Target: a density of 2.18 g/cm³ for LiCl (rock salt), within 0.01 g/cm³. Setting varied: biaxial strain in the (001) plane. Method: PBE+D3(BJ) in GPAW. The data set covers -2, -1, 0, +1 and +2 % and no other settings.

Run 1 is at 0 %. The result is 2.21 g/cm³.
The last value was too high. It is known that stretching a crystal usually lowers its density. The next run therefore uses +2 %, and the result is 2.15 g/cm³.
Drawing a straight line through the last two results puts the target near +1.0 %. The closest setting we can use is +1 %. The result is 2.18 g/cm³.
This is close enough to 2.18 g/cm³. The search is complete.

The table below lists all runs described above, in the order they were made.

| strain (%) | density (g/cm³) |
|---|---|
| 0 | 2.21 |
| 2 | 2.15 |
| 1 | 2.18 |